Selecting from crystals that contain indium by refractive index

Among 8 crystals that contain indium, a crystal with a refractive index of 2.015, within 0.040, is sought. Candidates are calculated one after another with LDA, using VASP 6.6.1. Earlier calculations provide the band gap for every candidate. These values are given in the following table.

| candidate | band gap (eV) |
|---|---|
| AlIn3O6 (R3) | 1.909 |
| Sc2AlInN4 (P2/m) | 1.289 |
| AlInO3 (R3c) | 2.570 |
| ScInN2 (Pmmn) | 1.681 |
| YScInN3 (Imm2) | 1.075 |
| In2O3 (R-3c) | 1.274 |
| Al2GaInN4 (I-4) | 2.234 |
| ScAlInN3 (P3m1) | 1.583 |

The choice of the next candidate is guided by earlier results for crystals that contain indium, in which a larger band gap is mostly accompanied by a lower refractive index.

Beginning with Al2GaInN4, the calculation yields a refractive index of 2.341.

As the value is too high, a candidate with a larger band gap is selected, namely AlInO3, with 2.570 eV. Its result is 2.033.

With this result inside the tolerance, the search identifies this crystal as the one sought.